At which biaxial strain in the (001) plane does SrTiO3 (I4/mcm) reach a minimum direct gap of 4.18 eV, within 0.01 eV? This is answered with GLLB-SC calculations in GPAW 26.7.0. The structures were not relaxed with the method used here but with PBEsol. Only the settings -1.5, -0.75, 0, +0.75 and +1.5 % are available for calculation.

The search starts at 0 %, which gives 4.03 eV. The value lies too low. To find which way to go, the next run is at +1.5 %, and it gives 3.89 eV. A linear estimate from the last two runs places the target near -1.61 %. The run at -1.5 %, the nearest available setting, gives 4.18 eV. The deviation from 4.18 eV is within the tolerance. In total, the search took three runs.